## Finding a crystal with the wanted effective electron mass among crystals of three elements

Using LDA in FLEUR MaX-R8.1, we go through 9 crystals of three elements one by one, looking for an effective electron mass of 0.242 mₑ within 0.020 mₑ. The geometries come from an earlier relaxation with PBEsol.

Below is the minimum direct gap of each candidate, as found in earlier calculations.

<table>
<tr><th>candidate</th><th>structure</th><th>minimum direct gap (eV)</th></tr>
<tr><td>CuBS2</td><td>I-42d</td><td>1.62</td></tr>
<tr><td>CdPbSe2</td><td>P-4m2</td><td>0.97</td></tr>
<tr><td>BaBrF</td><td>P4/nmm</td><td>4.57</td></tr>
<tr><td>ZnSiN2</td><td>P3m1</td><td>0.84</td></tr>
<tr><td>KLaS2</td><td>R-3m</td><td>2.69</td></tr>
<tr><td>KTaO3</td><td>cubic perovskite</td><td>2.68</td></tr>
<tr><td>ZrHf3O8</td><td>P-42m</td><td>4.38</td></tr>
<tr><td>Cs3RbCl4</td><td>Im-3m</td><td>4.73</td></tr>
<tr><td>B2PN</td><td>P-4m2</td><td>0.38</td></tr>
</table>

To pick the next candidate, it helps that in earlier results for crystals of three elements, those with a larger minimum direct gap mostly had a larger effective electron mass.

Our first calculation is for BaBrF and gives 0.513 mₑ. Being too high, this points towards a smaller minimum direct gap. The candidate KTaO3, with a minimum direct gap of 2.68 eV, gives 0.383 mₑ. Following a straight line through the two latest results, we aim for a minimum direct gap of about 0.63 eV. That points to ZnSiN2 (0.84 eV), which gives 0.251 mₑ. That fits the target of 0.242 mₑ, so this crystal is the answer.